The question is which share of Cd replaced by Mg brings the band gap of CdO (rock salt) to 5.603 eV, within 0.300 eV. Calculations with r2SCAN+D4 in VASP answer it. Before these calculations, each structure was relaxed with PBEsol. The set of possible settings is limited to 25, 50, 75 and 100 %.

At 75 %, the first result is 1.820 eV. Too low. A probe at 50 % is needed to find the direction. It yields 1.017 eV. Wrong direction. The next setting, 100 %, lies on the other side. It yields 5.621 eV. This run, at 100 %, hits the target with 5.621 eV. Exactly 5.603 eV corresponds to about 99.9 %, by interpolation between runs.

For reference, each run from the steps above is listed here in sequence.

```
share replaced (%)  band gap (eV)
75                          1.820
50                          1.017
100                         5.621
```